# Searching films with (11-20) faces for a wanted ionisation energy

Here it is shown how one of 9 films with (11-20) faces can be found with an ionisation energy within 0.040 eV of 5.219 eV. Each calculation is made with PW91 in SIESTA 5.4.2 and covers a single candidate. The crystal structures used here had been relaxed beforehand with a different method, PBEsol. The band gap of each candidate is known from earlier calculations and is listed in the following table.

```
candidate	crystal structure	film	band gap (eV)
Ga2AsN(11-20)	P3m1	7.1 Å	0.674
AlInSe3(11-20)	R3c	10.0 Å	0.877
B2PN(11-20)	R3m	8.7 Å	0.236
KNaI2(11-20)	R-3m	9.4 Å	3.689
ZnSnSbAs(11-20)	R3m	10.6 Å	0.422
K4ZnAsP(11-20)	R3m	5.6 Å	0.977
Cd4HgTe5(11-20)	R3m	4.6 Å	2.120
Mg2Zn3Se2S3(11-20)	R3m	3.9 Å	3.304
In2SbP(11-20)	P3m1	8.7 Å	1.213
```

From earlier results it is known that, for films with (11-20) faces, the ionisation energy is mostly higher when the band gap is larger. This rule, which is limited to films with (11-20) faces, is followed here.

First, B2PN(11-20) is calculated, and a value of 4.826 eV is found. A larger band gap should bring the value up, so Ga2AsN(11-20) is chosen, with 0.674 eV. Its result is 4.926 eV. A linear estimate from the last two results gives a band gap of about 1.957 eV for the target. Among those left, Cd4HgTe5(11-20) is nearest with 2.120 eV. It gives 5.231 eV. With this crystal the target is reached, so no further candidates need to be calculated.